Adjustment of pressure toward a set lattice parameter c for Si5Sn (Imm2)

This search sought the pressure giving Si5Sn (Imm2) a lattice parameter c of 5.658 Å, within 0.002 Å. All runs used optB86b-vdW with VASP 6.6.1. Runs were possible only at 0, 0.5, 1 and 1.5 GPa.

The search started at 0.5 GPa, which gave 5.645 Å. The value so far was too low. Since pressure usually shortens the lattice parameters, the next run used 0 GPa, which gave 5.657 Å. This was close enough to 5.658 Å to end the search. In total it took two runs.